# Finding a crystal with a set Fermi velocity among crystals that contain oxygen

Which of 9 crystals that contain oxygen has a Fermi velocity of 7.224 ×10⁵ m/s, within 0.200 ×10⁵ m/s? I calculate the Fermi velocity one candidate at a time with revTPSS in VASP. Structures had been relaxed with PBEsol prior to these runs.

Below, I list the known mean atomic mass of every candidate.

| candidate | mean atomic mass (u) |
|---|---|
| Zr2NO (R-3m) | 53.1 |
| CuO (rock salt) | 39.8 |
| Sn2CO (R-3m) | 66.4 |
| NbO2 (fluorite) | 41.6 |
| Hf2CO (R-3m) | 96.2 |
| FeO (rock salt) | 35.9 |
| Zr2CO (R-3m) | 52.6 |
| NiO (rock salt) | 37.3 |
| V2GeO (Cmmm) | 47.6 |

Among crystals that contain oxygen, a higher mean atomic mass has mostly gone with a higher Fermi velocity in earlier results. This guides which candidate I try next.

First, Sn2CO: 6.214 ×10⁵ m/s. Since the value falls short, I move to a higher mean atomic mass and choose Hf2CO (96.2 u). The result is 7.307 ×10⁵ m/s. This crystal meets the target, which ends the search after two runs.